This search targets a change in volume per atom of 1.78 %, within 0.20 %, among 14 point defects in crystals that contain gallium. Each candidate is calculated separately with PBE+D3(BJ) in VASP 6.6.1. For each candidate, the distance to the site's neighbours is known from earlier calculations and is listed below.

| candidate | crystal structure | defect | mean distance to neighbours (Å) |
|---|---|---|---|
| GaIn3Te4 | P3m1 | Cd-doped, cell of 32 atoms | 2.80 |
| GaIn3Te2Se2 | P3m1 | Hg-doped, cell of 32 atoms | 2.83 |
| Ga2TeSe | Cm | Sb-doped, cell of 36 atoms | 2.63 |
| Ga4TeSe3 | P3m1 | 8.33% As | 2.43 |
| Ga3InSe4 | P3m1 | 6.25% Sb, −1% biaxial strain in the (0001) plane | 2.84 |
| GaInTeSe | R3m | As-doped, −2.4% biaxial strain in the (0001) plane, cell of 28 atoms | 2.60 |
| GaIn3Se4 | P3m1 | 6.25% Sb, −2% biaxial strain in the (0001) plane | 2.85 |
| GaAgSO | Pmm2 | 12.5% Cl | 2.67 |
| Ga2TeS | P-6m2 | 25% Zn, +1.5% biaxial strain in the (0001) plane | 2.55 |
| Ga3InSe3S | P3m1 | 16.7% Hg | 2.68 |
| GaIn3TeSe3 | P3m1 | I-doped, cell of 32 atoms | 2.87 |
| Ga4SeS3 | P3m1 | I-doped, −2.4% biaxial strain in the (0001) plane, cell of 32 atoms | 2.75 |
| Ga2InSe3 | P3m1 | I-doped, cell of 36 atoms | 2.83 |
| Ga3InTe4 | P3m1 | As-doped, cell of 32 atoms | 2.60 |

The choice of the next candidate follows a trend seen in earlier results for point defects in crystals that contain gallium: a larger distance to the site's neighbours mostly accompanies a larger change in volume per atom. First, Cd-doped GaIn3Te4 is calculated, yielding -0.98 %. To raise the result, the search moves to a larger distance to the site's neighbours with I-doped GaIn3TeSe3 (2.87 Å), which gives 1.74 %. The target is reached by I-doped GaIn3TeSe3 at 1.74 %, after two runs.